# Determination of the biaxial strain in its plane at which W3Se5S (single layer) attains a specified mean nearest-neighbour distance

The aim is a mean nearest-neighbour distance of 2.473 Å (tolerance 0.001 Å) for W3Se5S (single layer), to be reached by adjusting the biaxial strain in its plane. All runs are carried out with VASP 6.6.1 at the PBEsol level. Only the settings 0, +0.5, +1 and +2 % can be used for runs.

The search is begun at +2 %, where 2.480 Å is found. Because stretching a crystal usually moves its atoms apart, a value that is too high indicates on which side the search should continue. Accordingly, +0.5 % is tried next, and 2.471 Å is obtained.

A linear estimate from the last two results places the target near +0.83 %. The closest setting available is +1 %, which yields 2.474 Å. The result agrees with the target, 2.473 Å, to within the tolerance. The search is therefore stopped.